This entry finds the pressure at which the lattice parameter a of GaAs (zinc blende) reaches 5.5401 Å, within 0.0070 Å. Calculations with PBEsol in GPAW supply each value. Only the settings 0, 2, 4, 6 and 8 GPa are available for this search.

The search begins at 0 GPa, which yields 5.6900 Å. The value so far is too high. Since pressure usually shortens the lattice parameters, the search moves to 2 GPa, which gives 5.6400 Å.

The last two runs, joined by a straight line, point to about 6.0 GPa. The search takes 6 GPa, the nearest available, and obtains 5.5559 Å. Continuing the same way, the search tries 8 GPa, which yields 5.5198 Å. The settings 6 GPa and 8 GPa are neighbours, and the target of 5.5401 Å lies between their results, but neither result falls within the tolerance. The closest is 6 GPa, with 5.5559 Å. A straight line between the two results reaches the target at about 6.9 GPa.